### Searching crystals of space group Pa-3 for a target mean nearest-neighbour distance

Aim of this experiment: find, among 12 crystals of space group Pa-3, one with a mean nearest-neighbour distance of 3.2015 Å (tolerance 0.0400 Å). Method: r2SCAN+D3(BJ) in VASP, one candidate after the other. For every candidate, the mean atomic mass is known beforehand. It is given in the following table.

```
candidate  mean atomic mass (u)
P                            31
RuS2                         55
LaTe2                       131
BiS2                         91
AlP                          29
N                            14
NbS2                         52
TaS2                         82
TiS2                         37
GeS2                         46
Te2C                         89
AlAs                         51
```

To guide the choice, we rely on a trend seen in earlier results for crystals of space group Pa-3: where the mean atomic mass is higher, the mean nearest-neighbour distance is mostly larger as well. We start with TiS2 and obtain a mean nearest-neighbour distance of 2.4466 Å. That is too low, so a crystal with a higher mean atomic mass is next: TaS2, with a mean atomic mass of 82 u. It gives 2.4731 Å. The value falls short of the target. A candidate with a higher mean atomic mass is LaTe2 (131 u), and its result is 3.2215 Å. Hence this crystal is the one we set out to find, and the search ends.